Our goal here: a minimum direct gap of 2.12 eV for PbTiO3 (P4mm), within 0.05 eV, by choosing the right pressure. All runs are done with r2SCAN in VASP. The available settings are 0, 4, 8 and 16 GPa. Nothing in between can be computed.

We start at 0 GPa and get 2.94 eV. The first run used the setting at one end of the range, and its result was already too high. That leaves only the settings on one side, so the next run uses 8 GPa, which gives 2.10 eV. This is within the tolerance of the target, so the search stops here. Between the runs, an interpolation puts exactly 2.12 eV at roughly 7.81 GPa.